# Choosing one of the crystals of space group C2/m by its volume per atom

The question here was which of the 10 crystals of space group C2/m reaches a volume per atom of 15.831 Å³ to within 0.200 Å³. I used EAM in LAMMPS and calculated the candidates one after the other. I started from the known mean atomic mass of the candidates, listed below.

```
candidate   mean atomic mass (u)
Ta5Ag3                       154
Fe3Ni                         57
CoNiCu                        60
Fe3Co2Pd5                     82
AgAu6                        184
CoAgAu2                      140
CoNi2Pd                       71
AgAu3Pd4                     141
Au3Pd                        174
Fe4NiPd2Pt                    86
```

My choice was guided by a trend in earlier results for crystals of space group C2/m: those with a higher mean atomic mass mostly also have a larger volume per atom. I started with Fe3Ni, which gave 11.526 Å³. This was too low, so I chose a crystal with a higher mean atomic mass next: AgAu3Pd4, whose mean atomic mass is 141 u. It gave 15.797 Å³. This crystal is the one I was looking for, so the search ended there.